## Search over pressure for a given Fermi velocity of Na (bcc)

For Na (bcc), we look for the pressure at which the Fermi velocity equals 11.62 ×10⁵ m/s within a tolerance of 0.05 ×10⁵ m/s. The answer is found by running r2SCAN calculations in the unnamed code at several settings. Runs can be carried out at 0, 2, 4 and 8 GPa and at no other settings.

At 0 GPa, the starting point, the calculation yields 11.16 ×10⁵ m/s. The search began at one end of the settings, where the result turned out too low. Only one direction was left open after that, and the following run, at 4 GPa, gave 11.87 ×10⁵ m/s. Drawing a straight line through the two most recent results puts the target at about 2.6 GPa. The closest setting that can be used is 2 GPa, which gives 11.59 ×10⁵ m/s. With this the search was complete, since the result is within the tolerance.